Target: a density of 7.83 g/cm³ ± 0.10 g/cm³, sought among 12 crystals that contain selenium. Each candidate is a separate r2SCAN calculation in GPAW. Known values of mean atomic mass for all candidates:

```
candidate   structure  mean atomic mass (u)
NiSe        NiAs type                  68.8
Be4TeSe3        P-43m                  50.1
Pb4Te2SeS        C2/m                 149.4
Zn3PbSe2S2       Cmm2                  78.2
Zr4SeC2S        P-3m1                  62.5
CdPb2SeS2      I4/mmm                 111.7
MgSe2            R-3m                  60.7
Zn4TeSe2S        P3m1                  72.4
In3Pb2Se2        R-3m                 131.0
Pb3TeSeS         P3m1                 143.4
TlSe        NiAs type                 141.7
MgHg2Te2Se       P3m1                 126.6
```

The choice was guided by earlier results for crystals that contain selenium: where the mean atomic mass is higher, the density is mostly higher as well.

1. The first candidate is Be4TeSe3, with a density of 4.47 g/cm³.
2. With the result too low, the next choice is In3Pb2Se2, which has a higher mean atomic mass (131.0 u). The calculation gives 7.86 g/cm³.

The result lies within the tolerance, which makes this the crystal being looked for.